The task: find among 10 films that contain selenium one whose electron affinity is 4.04 eV, within 0.04 eV. I worked through the candidates one at a time with PBEsol in VASP 6.6.1. I started from earlier calculations, which provide the band gap of every candidate, as listed below.

```
candidate	crystal structure	film	band gap (eV)
Hg2SeS(010)	Cm	4.3 Å	1.458
Cd2Pb3Te4Se(11-20)	R-3m	6.6 Å	0.248
MgZnSe2(11-20)	P3m1	6.1 Å	2.492
AlAgSeS(010)	Cc	12.2 Å	1.704
Bi3SbTe5Se(010)	Cm	4.3 Å	1.188
NaBiSe2(11-20)	R3m	4.9 Å	1.436
BaAg2SnSe4(010)	I222	7.4 Å	1.319
MgCdSeS(11-20)	R3m	8.3 Å	2.129
HfTiSe4(110)	I4_1/amd	6.2 Å	0.890
CsRbSe(100)	P4/nmm	8.6 Å	1.489
```

For films that contain selenium, earlier results show a clear tendency: a larger band gap mostly comes with a smaller electron affinity. I let this guide the choice. The first candidate is CsRbSe(100), and its electron affinity comes out as 1.78 eV. That is too low, so next comes a crystal with a smaller band gap: Cd2Pb3Te4Se(11-20), with 0.248 eV. It gives 4.39 eV. The result is above the target, so I picked HfTiSe4(110), whose band gap is larger at 0.890 eV. It gives 5.12 eV. That step with HfTiSe4(110) took me further from the target, which shows that the band gap is not everything. The search goes on. Since the value is too high, I chose NaBiSe2(11-20), with a band gap of 1.436 eV, which is larger. The result is 3.96 eV. Falling short of the target, I turned to a crystal with a smaller band gap, BaAg2SnSe4(010) at 1.319 eV. It gives 4.03 eV. That value is what I was looking for, so the search ends with this crystal.